Target: a refractive index of 2.309, within 0.020, among 10 crystals that contain oxygen. Candidates are computed in turn with r2SCAN in the unnamed code. Earlier calculations give the band gap of each candidate:

| candidate | band gap (eV) |
|---|---|
| HgO (P3_221) | 1.73 |
| HfSn3O8 (I-42m) | 2.51 |
| ZrSn3O8 (I-42m) | 2.56 |
| YScNb2O8 (I-4) | 3.97 |
| La2O3 (P-3m1) | 4.23 |
| HfO2 (Pca2_1) | 4.94 |
| TiO2 (rutile) | 2.22 |
| ScBO3 (R-3c) | 4.81 |
| Mg2AlGa3O8 (Cm) | 3.63 |
| Ag2BiSbO4 (C2) | 1.35 |

Among crystals that contain oxygen, those whose band gap is larger have mostly shown a lower refractive index in earlier results. The search uses this as a guide.

First up is Mg2AlGa3O8, at 1.845. The result is too low. Next comes Ag2BiSbO4, whose band gap is smaller (1.35 eV). It gives 2.366. Linear estimate: a band gap of about 1.60 eV. Nearest remaining candidate HgO (1.73 eV), result 2.315. This is the crystal that was wanted, and the search ends.